Finding the pressure that gives Si3N4 (P6_3/m) its wanted minimum direct gap

The aim is to find the pressure at which Si3N4 (P6_3/m) attains a minimum direct gap of 4.593 eV, to within 0.010 eV. Calculations with RPBE in Quantum ESPRESSO provide the answer. We restrict the runs to 0, 5, 10 and 20 GPa, and no intermediate settings are computed.

The search starts at 0 GPa, where the result is 4.514 eV.

Because the opening run already sits at the end of the range and falls short of the target, the search can only continue in one direction. The next run uses 5 GPa and yields 4.590 eV.

This meets the target of 4.593 eV within the tolerance, so no further runs are needed.